**Pressure required for a target volume per atom in TaNbO4 (Cmmm)**

Target: a volume per atom of 11.55 Å³ for TaNbO4 (Cmmm), within 0.03 Å³. Variable: pressure. Method: PBE in GPAW 26.7.0. Runs are available only at 0, 4, 8 and 12 GPa.

Run 1 at 0 GPa yields 11.97 Å³. Current result: too high. Because pressure lowers the volume per atom, the search moves to 4 GPa. Result: 11.78 Å³.

By a linear estimate the target lies at about 8.8 GPa. The next run is at the nearest available setting, 8 GPa: 11.61 Å³. Not far enough yet. Continuing in the same direction to 12 GPa: 11.45 Å³. The search stops with no accepted setting. The results for 8 GPa and 12 GPa, which are neighbouring settings, enclose the target of 11.55 Å³, but both miss the tolerance. 8 GPa gives the nearest value, 11.61 Å³. A linear estimate places the target near 9.5 GPa.

Complete run log, in sequence:

```
pressure (GPa)  volume per atom (Å³)
0                              11.97
4                              11.78
8                              11.61
12                             11.45
```